# Finding the strain along [0001] under uniaxial stress that gives FeRuBi2O6 (R3) the wanted mean nearest-neighbour distance

The aim is to locate the strain along [0001] under uniaxial stress for which FeRuBi2O6 (R3) has a mean nearest-neighbour distance of 2.0814 Å, accurate to 0.0005 Å, and Quantum ESPRESSO 7.5 calculations at the PBE level serve this purpose. Only the settings -3, -1.5, 0, +1.5 and +3 % are accessible to the calculations, which restricts the comparison to these points.

The search begins at 0 %, where the result is 2.0872 Å.
Being too high, the value calls for a second run to find the direction, and at -1.5 % this yields 2.0891 Å.
The last two results, joined by a straight line, point to a setting of about +4.6 %. The nearest one, +3 %, gives 2.0817 Å.
This lies within the tolerance, and the search ended there.